The task is to find which of 12 crystals of space group P-3m1 has a band gap of 4.2 eV, within 0.1 eV. We calculate the band gap for one candidate at a time with r2SCAN+rVV10 in the unnamed plane-wave code. We start from the formation energy of each candidate, which earlier calculations provide. The table shows the values.

| candidate | formation energy (eV/atom) |
|---|---|
| Sr3Nb2ZnO9 | −3.063 |
| ScAlCu2O4 | −2.403 |
| K3NaTe2O8 | −1.550 |
| Ca3PbI8 | −1.842 |
| Hf3SnS8 | −1.563 |
| CrGa2S4 | −0.886 |
| ScBP2 | −0.502 |
| Ba2CaTi3O9 | −3.468 |
| AuRhSn2 | −0.351 |
| Sr3TaNb2O9 | −3.173 |
| La2O3 | −3.740 |
| YGa2N3 | −0.717 |

We can use a trend from earlier results here. For crystals of space group P-3m1, those with a higher formation energy mostly have a smaller band gap.

For Hf3SnS8, the first crystal we try, the result is 1.3 eV. To bring the result up, we choose La2O3, whose formation energy of −3.740 eV/atom is lower. Its result is 4.2 eV. This is the crystal we were looking for, so the search stops here.